# Matching a target minimum direct gap within films with (010) faces

Which of 13 films with (010) faces comes to a minimum direct gap of 3.0 eV, give or take 0.1 eV? To find out, PBE calculations in VASP 6.6.1 are run for one candidate at a time. Values of the mean nearest-neighbour distance from earlier calculations are available for all candidates and are shown below.

\begin{tabular}{lrrr}
\hline
candidate & crystal structure & film & mean nearest-neighbour distance (Å) \\
\hline
ScAlN2(010) & Cm & 15.2 Å & 1.925 \\
Mg2ZnO3(010) & Immm & 6.4 Å & 2.119 \\
NaAlO2(010) & Pna2\_1 & 10.6 Å & 1.882 \\
CsRbAu2Se2(010) & Amm2 & 7.2 Å & 2.807 \\
YScInN3(010) & Imm2 & 7.1 Å & 2.297 \\
La2LuYO6(010) & Cm & 5.7 Å & 2.189 \\
SiGeO4(010) & P2\_1/c & 4.4 Å & 1.753 \\
AlGaIn2As4(010) & Cm & 8.4 Å & 2.521 \\
Mg3Zn3Se5S(010) & Cm & 12.3 Å & 2.453 \\
Sc3InN4(010) & C2/m & 8.1 Å & 2.157 \\
Al4GaSb4As(010) & Cm & 8.7 Å & 2.597 \\
Al2Ga2AsP3(010) & Cm & 3.9 Å & 2.322 \\
AlGa2Sb2As(010) & – & 9 Å, As at the surface & 2.580 \\
\hline
\end{tabular}

Within films with (010) faces, previous results suggest that a larger mean nearest-neighbour distance usually comes with a smaller minimum direct gap, so the mean nearest-neighbour distance serves as a guide.

The first candidate is Mg2ZnO3(010), with a calculated minimum direct gap of 2.3 eV. As the result is too low, the search moves to a smaller mean nearest-neighbour distance and takes NaAlO2(010) (1.882 Å), which comes out at 3.1 eV. This result lies within the tolerance, and the crystal is the one sought.